Which of 9 crystals with the zinc-blende structure that contain carbon had a bulk modulus of 135 GPa, to within 3 GPa, was determined by calculating one candidate at a time with MACE-MPA-0 in MACE 0.3.16. Earlier calculations had already given the volume per atom of every candidate. These values were as follows.

```
candidate  volume per atom (Å³)
SiC                        10.6
ZrC                        16.3
MoC                        12.7
GeC                        12.4
TiC                        13.1
NbC                        14.2
TaC                        13.8
HfC                        16.0
SnC                        16.1
```

The choice of candidates followed earlier results for crystals with the zinc-blende structure that contain carbon, in which a larger volume per atom mostly came with a lower bulk modulus.

1. TaC was calculated first and gave 157 GPa.
2. A result that high called for a larger volume per atom. The next candidate, SnC, with a volume per atom of 16.1 Å³, gave 134 GPa.

This crystal met the tolerance, and the search stopped after two runs.